We have 11 crystals that contain germanium and want the one whose effective hole mass is 1.8 mₑ, give or take 0.1 mₑ. Using GLLB-SC in GPAW 26.7.0, we compute the effective hole mass candidate by candidate. The crystal structures had been relaxed beforehand, using r2SCAN+rVV10. Earlier calculations give us the minimum direct gap of every candidate, listed below.

```
candidate          minimum direct gap (eV)
GeBiSbTe4 (C2/m)                       0.9
Ge3PbSe4 (Pm)                          1.6
GeSnSeS (Pm)                           1.5
Ge4Se3S (Pm)                           1.6
ScGeBi3Te7 (P3m1)                      1.4
ScGe2SbS5 (P3m1)                       1.3
Ge7SnSe8 (Cm)                          1.5
ScGe2BiTe5 (P3m1)                      1.2
ScGe2SbSe5 (P3m1)                      1.1
Ge3SnTeSe3 (Pm)                        1.1
GeO (P4/nmm)                           3.1
```

The choice is guided by earlier results for crystals that contain germanium, in which those with a larger minimum direct gap mostly have a larger effective hole mass.

Starting with GeBiSbTe4, we get 0.1 mₑ. Too low, so we move to a larger minimum direct gap and try GeO (3.1 eV), which gives 1.8 mₑ. This crystal meets the target, and we stop after two runs.